I search 8 sheets that contain nitrogen for an ionisation energy of 5.42 eV, within 0.06 eV, calculating each candidate in turn with HSE06@PBE in GPAW 26.7.0. For the structures, I used the result of a relaxation with rev-vdW-DF2 done before these runs.

I list below the known band gap of the candidates, as obtained in earlier calculations.

| candidate | form | band gap (eV) |
|---|---|---|
| Ge2NCl | single layer | 1.432 |
| InB2N3 | single layer | 4.331 |
| Ge2BrN | single layer | 1.446 |
| Ge2IN | single layer | 1.364 |
| AsN | 3 layers | 2.311 |
| MoSiH4N2 | single layer | 3.066 |
| LiH2NO3 | single layer | 4.458 |
| BN | parallel, B over B | 5.453 |

For sheets that contain nitrogen, earlier results link a larger band gap to a higher ionisation energy in most cases. I pick candidates with this in mind.

The search begins with BN. Its ionisation energy is 6.47 eV. Too high, so I move to a smaller band gap and pick MoSiH4N2 (3.066 eV). The result is 7.00 eV. The result for MoSiH4N2 moved away from the target, against the rule of thumb, so the band gap is not all that counts. I continue the search. Since the value exceeds the target, the next candidate should have a smaller band gap. I chose Ge2IN (1.364 eV) and obtained 5.44 eV. With this crystal the search is complete after three runs.